A crystal with a set ionisation energy, sought among films that contain chlorine

Which of 11 films that contain chlorine has an ionisation energy of 7.116 eV, within 0.050 eV? Candidates are calculated one after another with PBE0@PBE, run in GPAW 26.7.0. A separate r2SCAN relaxation preceded these calculations.

Earlier calculations give the following values of band gap for the candidates.

| candidate | crystal structure | film | band gap (eV) |
|---|---|---|---|
| NaCl(001) | rock salt | 11.2 Å | 7.1 |
| Rb2SnCl6(111) | Fm-3m | 17.5 Å | 4.8 |
| Cs2TeCl6(111) | Fm-3m | 12.0 Å | 4.2 |
| KClO3(010) | P2_1/m | 11.2 Å | 7.6 |
| AgCl(001) | rock salt | 10.9 Å | 3.4 |
| BaCl2(001) | Pnma | 4.7 Å | 7.8 |
| KCl(110) | CsCl type | 10.6 Å | 6.2 |
| Ba2TlPCl2(11-20) | P-6m2 | 4.4 Å | 1.8 |
| RbK2Cl3(010) | Immm | 12.7 Å | 6.9 |
| Na3BrCl2(110) | I4/mmm | 11.4 Å | 6.7 |
| BaClF(100) | P4/nmm | 6.5 Å | 6.5 |

Among films that contain chlorine, a larger band gap has mostly gone with a higher ionisation energy in earlier results. The choice is guided by this.

A first calculation, for NaCl(001), gives 8.120 eV.

Since the last value exceeds the target, a candidate with a smaller band gap is chosen. KCl(110) (6.2 eV) gives 6.962 eV.

A straight line through the last two points meets the target at a band gap of about 6.3 eV. BaClF(100) is taken as nearest, at 6.5 eV, and gives 7.161 eV.

This crystal matches the target, so the search is stopped. Total: three runs.